Tuning the band gap of Cs2LiLaCl6 (Fm-3m) by pressure

This section asks which pressure gives Cs2LiLaCl6 (Fm-3m) a band gap of 4.877 eV, within 0.010 eV, and answers it with PBE calculations in Quantum ESPRESSO. Calculations can be done at 0, 1, 2, 3 and 4 GPa and at no other setting.

Starting at 0 GPa, the result is 4.715 eV. A value that is too low at the outermost setting leaves a single direction open. The search therefore continues with 2 GPa and obtains 4.882 eV. This is within the tolerance, and the search ends.